Screening crystals of space group I4mm for one particular bulk modulus

Which of 11 crystals of space group I4mm has a bulk modulus of 178.63 GPa, within 6.00 GPa? The bulk modulus is calculated with PBE in VASP, one candidate at a time. Earlier calculations already give the formation energy of each candidate. The table below lists them.

| candidate | formation energy (eV/atom) |
|---|---|
| SrAgSi3 | -0.1940 |
| YbNi2SiGe | -0.6670 |
| YSc2In2N5 | -0.9239 |
| AlCoCu | -0.2087 |
| ScAlGaN3 | -0.9582 |
| Sr4H4BrCl3 | -1.5355 |
| CoNiCu | 0.0632 |
| MoSiGe | -0.2862 |
| Ta2W2Mo | -0.1283 |
| La4BiSb | -0.8327 |
| BaSr3Cl4F4 | -3.2610 |

The choice of candidates draws on a trend seen in crystals of space group I4mm. There, a higher formation energy mostly goes with a higher bulk modulus.

The search opens with SrAgSi3. Its bulk modulus is 72.09 GPa.

This is below the target. A candidate with a higher formation energy should help, and CoNiCu has one, at 0.0632 eV/atom. Its result is 174.52 GPa.

This crystal is the one the search was looking for.